Here is our question. At which biaxial strain in the (001) plane does the Fermi velocity of PtRu3 (Imm2) reach 3.81 ×10⁵ m/s, within 0.01 ×10⁵ m/s? We answer it with PBEsol calculations in Elk. Keep in mind how the structures were prepared. They were relaxed earlier with r2SCAN. Keep in mind that only a few settings are available. They are 0, +0.75, +1.5 and +2.25 %.

At 0 %, the first calculation yields 3.86 ×10⁵ m/s.

The first run sat at one end of the range of settings, and its result came out too high. That leaves settings on one side only. The next run, at +0.75 %, gives 3.81 ×10⁵ m/s. This value lies within the tolerance. The search ends after two runs.